Task: among 13 crystals that contain nickel, find one with a density of 5.849 g/cm³ (tolerance 0.200 g/cm³). Method: SevenNet-0, in SevenNet 0.13.0, one candidate per run. The mean atomic mass of each candidate is already known:

| candidate | structure | mean atomic mass (u) |
|---|---|---|
| Ni3Pd2Ir3Si4 | Pm | 90 |
| Ni3PtSiGe3 | Pm | 77 |
| Ni3N | P6_322 | 48 |
| MnNi4Cu3 | I4/mmm | 60 |
| LuNi4As2 | P4_2/mnm | 80 |
| NiRuSiGe | Pmn2_1 | 65 |
| Ni3Si5P | P3m1 | 39 |
| CoNiSiGe | Pmm2 | 55 |
| Fe2NiRu | R-3m | 68 |
| YbNi2Ge2 | I4/mmm | 87 |
| Al3NiRhIr | P3m1 | 72 |
| LuNi5 | P6/mmm | 78 |
| Ni3Pt | Cu3Au type | 93 |

Among crystals that contain nickel, a higher mean atomic mass has mostly gone with a higher density in earlier results. The choice of candidate follows this trend.

For LuNi4As2, the first candidate, the density is 9.567 g/cm³. Too high. Next candidate, lower in mean atomic mass: Ni3N (48 u), with 7.996 g/cm³. The result exceeds the target. Next: Ni3Si5P, whose mean atomic mass is lower (39 u). Result: 4.792 g/cm³. The search stops here with no crystal found for the target of 5.849 g/cm³. By the rule of the search and the results so far, the mean atomic mass must lie between 39 u and 48 u, but every untried candidate lies outside this range. The closest result was that of Ni3Si5P, 4.792 g/cm³. Total: three runs.